## A target band gap among crystals that contain magnesium

Task: pick out, from 9 crystals that contain magnesium, one with a band gap of 1.75 eV (within 0.20 eV). The band gap comes from PW91 runs in VASP 6.6.1, one crystal per run.

The table shows the mean nearest-neighbour distance for every candidate, taken from earlier calculations.

| candidate | mean nearest-neighbour distance (Å) |
|---|---|
| Mg2Zn4Se5S (P3m1) | 2.4756 |
| MgAu (CsCl type) | 2.8633 |
| MgSe (rock salt) | 2.7520 |
| MgGa2O4 (spinel) | 1.9991 |
| Mg2SeS (R3m) | 2.4966 |
| MgF2 (fluorite) | 2.1547 |
| MgNb2 (P6_3/mmc) | 2.7704 |
| MgPbSe2 (R-3m) | 2.8742 |
| CaMg3F8 (Pm-3m) | 2.2010 |

Among crystals that contain magnesium, a larger mean nearest-neighbour distance mostly goes with a smaller band gap. We use this to choose the next candidate. Start with MgPbSe2. The calculated band gap is 0.79 eV. This is below the target. Next comes MgNb2, whose mean nearest-neighbour distance is smaller: 2.7704 Å. It gives 0.00 eV. Against the rule of thumb, MgNb2 takes us further from the target. The mean nearest-neighbour distance is clearly not the only factor. We keep going. A smaller mean nearest-neighbour distance should bring the value up. So we try Mg2SeS, at 2.4966 Å. The result is 2.64 eV. This is above the target. Next comes MgSe, whose mean nearest-neighbour distance is larger: 2.7520 Å. It gives 1.78 eV. This is the crystal we were looking for.